For Si3N4 (P6_3/m), the strain along [0001] under uniaxial stress required to bring the minimum direct gap to 3.90 eV, within 0.03 eV, was established by a series of PBEsol calculations with VASP. No runs are possible at settings other than 0, +1, +2 and +3 %.

A value of 4.24 eV resulted from the initial run at +1 %. As the result exceeded the target and one run does not indicate the direction, a second calculation was performed at +2 %, yielding 4.07 eV. Linear estimation from the last two runs gives approximately +3.0 %. The calculation was therefore performed at +3 %, the nearest setting available, and gave 3.88 eV. The target is thus reached at +3 %, with 3.88 eV, after three runs in total.